Screening minimum direct gaps of crystals of space group R3m

Which of 10 crystals of space group R3m has a minimum direct gap of 2.28 eV, within 0.20 eV? Candidates are calculated one at a time with HSE06 in VASP 6.6.1. No relaxation was part of these runs. The structures had already been relaxed with PBE.

For guidance, the table gives the known mean atomic mass of every candidate.

```
candidate,mean atomic mass (u)
Ca2TiSnO6,34.27
Mg2AsF,35.63
Al2SbP,51.67
HgCdTe2,142.05
SrLi4TeC,36.43
AlAuAsI,106.44
MgTiO3,24.03
KScTeS,60.93
B2PN,16.65
Ga2In2AsP3,67.12
```

For crystals of space group R3m, past results show a higher mean atomic mass usually together with a smaller minimum direct gap. Candidates are picked accordingly. The search starts with Mg2AsF, whose minimum direct gap comes out at 1.77 eV. The result lies below the target, so the search moves to a lower mean atomic mass. B2PN, at 16.65 u, gives 2.28 eV. That matches the target within tolerance, and the search ends with this crystal.